The aim of this search is to find the biaxial strain in the (001) plane at which the in-plane stress of Sn3PbTe2Se2 (I4/mmm) reaches -5.7 GPa, within 0.5 GPa. The question is answered with LDA calculations in Quantum ESPRESSO 7.5. It should be kept in mind that the runs are restricted to the settings -3, -1.5, +1.5 and +3 %.

The initial run is made at +1.5 % and gives 2.2 GPa.

More stretching needs more tensile stress, as is known from physics. With the current value too high, this fixes the side on which the next setting lies, and -1.5 % was therefore run. Its result was -2.5 GPa.

By a linear estimate from the two most recent runs, the target lies at about -3.5 %. The calculation at the nearest available setting, -3 %, gives -5.7 GPa.

With this result the target of -5.7 GPa is met within the tolerance, and the search ends.